Finding the share of P replaced by As at which AlGa2In2P5 (Cm) reaches a target band gap

The aim here is to find the share of P replaced by As at which the band gap of AlGa2In2P5 (Cm) equals 1.207 eV to within 0.060 eV. The calculations use HSE06@PBE as implemented in GPAW. All calculations start from structures relaxed beforehand with PBEsol. Calculations are available only at 0, 40, 60, 80 and 100 %.

Beginning at 40 %, the calculation returns 1.643 eV. Since the result is too high and its dependence on the setting is not yet known, a second run follows at 60 %. It yields 1.366 eV. A straight line through the last two runs reaches the target at about 71 %. The nearest available setting is 80 %, which gives 1.188 eV. This lies within the tolerance, and the search ends after three runs.